This search aimed to find the biaxial strain in the (0001) plane that brings the mean nearest-neighbour distance of AlBPN (P-6m2) to 1.842 Å, within 0.004 Å. All runs used PBE+D3(BJ) in VASP. Calculations could be set up at -2, -1, 0, +1 and +2 % and at no other settings.

The search began at 0 %. The result was 1.822 Å. Because stretching a crystal usually moves its atoms apart and the last result was too low, the next setting followed directly: +2 %. Its run gave 1.859 Å. Following a straight line through the last two points, the target should be reached near +1.1 %. We used +1 %, the nearest available setting, and obtained 1.841 Å. This was within the tolerance, so the search ended after three runs.

The runs described above are collected in the following table, in the order they were made.

```
strain (%)  mean nearest-neighbour distance (Å)
0                                         1.822
2                                         1.859
1                                         1.841
```